The target is a lattice parameter a of 7.091 Å ± 0.030 Å for Zr2HfTiO8 (C222). The required share of O replaced by S is found from r2SCAN runs in VASP. The accessible settings are restricted to 0, 25, 75 and 100 %.

The run at 0 % returns 5.574 Å. An end setting was tried first, and its result fell below the target. Settings on one side are left, so 25 % is run next, yielding 6.323 Å. The step went the right way but not far enough, so 100 % follows. It gives 7.076 Å. With this result within tolerance, the search for 7.091 Å ends.